Solution: choosing the pressure that gives TiO2 (P4_2/nmc) its wanted lattice parameter a

Using PBEsol in Quantum ESPRESSO 7.5, runs at several settings of pressure are made until the lattice parameter a of TiO2 (P4_2/nmc) lies within 0.0030 Å of 3.3491 Å. The setting must be one of 0, 4, 8 and 16 GPa, as no other runs are possible.

To begin, 0 GPa is tried, giving 3.3631 Å. The value so far is too high. Since pressure usually shortens the lattice parameters, the next setting is 4 GPa, which gives 3.3487 Å. The search therefore ends here, after two runs, with a result close enough to 3.3491 Å. Between the runs, an interpolation gives about 3.89 GPa for exactly 3.3491 Å.